### A target band gap among crystals with the zinc-blende structure

Among 9 crystals with the zinc-blende structure, we look for one with a band gap of 2.41 eV, to within 0.10 eV. Candidates are calculated one after another with HSE06 in VASP 6.6.1. The structures used here are those relaxed with PBE.

The table below gives the known mean atomic mass of each candidate.

```
candidate,mean atomic mass (u)
CuCl,49.5
BeO,12.5
CuBr,71.7
CaS,36.1
LaAs,106.9
BSb,66.3
CdS,72.2
AlP,29.0
InBi,161.9
```

The choice is guided by earlier results for crystals with the zinc-blende structure: in these, a higher mean atomic mass mostly comes with a smaller band gap. BSb is calculated first and gives 1.29 eV. Since the value is below the target, we move to a lower mean atomic mass and take CuCl, whose mean atomic mass is 49.5 u. The result is 2.35 eV. The tolerance is met, and the search ends with this crystal.